The aim is a crystal among 10 crystals of three elements whose median optical transition energy is 6.936 eV, within 0.200 eV. The median optical transition energy is obtained with r2SCAN in VASP 6.6.1 for one candidate after another. For each candidate, the minimum direct gap is known from earlier calculations:

| candidate | minimum direct gap (eV) |
|---|---|
| LaYO3 (cubic perovskite) | 2.53 |
| InAgSe2 (I-42d) | 0.37 |
| SrSiO3 (cubic perovskite) | 4.40 |
| Sc2Ge2O7 (C2/m) | 5.10 |
| HfPbO3 (cubic perovskite) | 2.93 |
| LuYN2 (P-3m1) | 0.97 |
| Mg3ZnS4 (P-43m) | 3.59 |
| ScCuS2 (P-4m2) | 2.03 |
| LaAlO3 (R-3c) | 4.46 |
| AlCuS2 (R3m) | 0.24 |

The choice among crystals of three elements is guided by earlier results. Within crystals of three elements, a larger minimum direct gap mostly comes with a higher median optical transition energy.

The first candidate is Mg3ZnS4, with a median optical transition energy of 7.487 eV. The target lies below this value, so LaYO3, at a smaller minimum direct gap of 2.53 eV, is calculated next: 6.369 eV. By a straight line through the two latest results, the target lies near a minimum direct gap of 3.07 eV. The nearest remaining candidate is HfPbO3, with 2.93 eV, which gives 6.643 eV. Closest result: HfPbO3, with 6.643 eV. According to the results and the search rule, the wanted minimum direct gap lies between 2.93 eV and 3.59 eV. None of the untried candidates has a value there.